The aim is the biaxial strain in the (001) plane that brings the strain normal to the plane of ZrTiW2Si4 (Pm) to 1.52 %, within 0.20 %. Calculations with PBE in VASP answer this. Computations were restricted to -1.5, -0.75, +0.75 and +1.5 %.

At +0.75 %, the first run yields -0.74 %. The result is too low. It is known that a crystal that is stretched in a plane usually gets thinner across it, which points to -1.5 %. The run at -1.5 % gives 1.63 %. The target of 1.52 % is thus met within tolerance, after two runs. Between the runs, interpolation gives about -1.396 % for exactly 1.52 %.